Calculations with PET-OMat-S in UPET 0.3.1 determine the biaxial strain in the (001) plane that brings the volume per atom of Pd3Sn (Cu3Au type) to 16.39 Å³ within 0.03 Å³. Only the settings -3, -2, -1 and 0 % are available for runs.

Starting at -2 %, the result is 16.19 Å³. -1 % comes next, because the value is too low and stretching a crystal usually gives it more volume. It yields 16.34 Å³. The step helped but not enough. Continuing to 0 % gives 16.48 Å³. Search ended without a match. Results for the adjacent settings -1 % and 0 % enclose 16.39 Å³ but are outside tolerance. -1 % comes closest with 16.34 Å³, and a straight line between the two crosses the target near -0.6 %.